# Screening crystals of space group P-62m that contain germanium for a target density

Which of 10 crystals of space group P-62m that contain germanium has a density of 12.7 g/cm³ within 0.3 g/cm³? The density is calculated with PET-OMat-S in UPET, one candidate at a time.

The mean atomic mass of each candidate is already known:

```
candidate,mean atomic mass (u)
HfFeGe,102
FeRhGe,77
CoSiGe,53
Ta6NiGe2,143
Zr3Ti3SiGe2,66
TiCoGe,60
TiAgGe,76
W6Si2Ge,137
Ti3Ni3SiGe2,55
Ti3Mo3SiGe2,67
```

The choice uses the trend found earlier for crystals of space group P-62m that contain germanium: a higher mean atomic mass mostly comes with a higher density.

1. Ti3Mo3SiGe2 comes first and gives 7.2 g/cm³.
2. Since the result is too low, we turn to a higher mean atomic mass and take HfFeGe (102 u). It gives 11.0 g/cm³.
3. Being too low, the result calls for a higher mean atomic mass. W6Si2Ge, with 137 u, gives 15.0 g/cm³.

The search ended with no match. The guiding rule and the results so far place the mean atomic mass of the wanted crystal between 102 u and 137 u. No untried candidate lies in this interval. Closest result: HfFeGe, with 11.0 g/cm³.